The question is which of 11 crystals of two elements has a minimum direct gap of 4.64 eV, to within 0.10 eV. We answer it with HSE06 calculations in VASP 6.6.1, one candidate at a time. A relaxation with r2SCAN provides the crystal structures used here. The following table gives the mean atomic mass of each candidate, available before the search.

```
candidate,structure,mean atomic mass (u)
NaSb,P2_1/c,72.4
MgSe,NiAs type,51.6
MgO,NiAs type,20.2
GeC,P6_3mc,42.3
HgSe,P3_221,139.8
Ga2Se3,Cc,75.3
La2Se3,P-3m1,102.9
TiO2,P4_2/mnm,26.6
MgS,NiAs type,28.2
ZnS,wurtzite,48.7
CaAs,P-62m,57.5
```

Among crystals of two elements, a higher mean atomic mass mostly goes with a smaller minimum direct gap in earlier results. We use this trend to choose the next candidate.

1. For MgSe, the first candidate, we obtain a minimum direct gap of 3.41 eV.
2. Since the result is too low, the next candidate has a lower mean atomic mass. For MgO (20.2 u), we obtain 6.25 eV.
3. The last two results place the target at a mean atomic mass of about 38.0 u on a straight line. Nearest among the remaining crystals is GeC (42.3 u), which gave 4.24 eV.
4. The straight line through the last two results meets the target at a mean atomic mass of about 37.9 u, so MgS, with 28.2 u, comes next. It gives 4.70 eV.

This crystal meets the requirement, and no further candidates need checking.